The task: find, among 8 crystals that contain bismuth, a crystal whose Young's modulus is 91 GPa within 3 GPa. We run SevenNet-0 in SevenNet, one candidate at a time.

Earlier calculations provide the formation energy for every candidate, listed in the following table.

```
candidate,formation energy (eV/atom)
Ca3In2Bi4 (Pnnm),-0.57
YBiO3 (P3m1),-2.35
Zr3Mn3Bi2 (R32),0.07
MnBiS2Cl (C2/m),-0.66
YRuBi (half-Heusler),-0.45
Mg10AlBi (C2),-0.01
Ca4BiSbO (Cmcm),-1.59
KHf2BiO6 (P4/mmm),-2.67
```

Earlier results for crystals that contain bismuth show that those with a higher formation energy mostly have a lower Young's modulus. We use this to choose the next candidate.

The first calculation, for Ca4BiSbO, gives a Young's modulus of 52 GPa. Too low, which points to a lower formation energy. YBiO3, at -2.35 eV/atom, gives 91 GPa. This is the crystal we were after, found after two runs.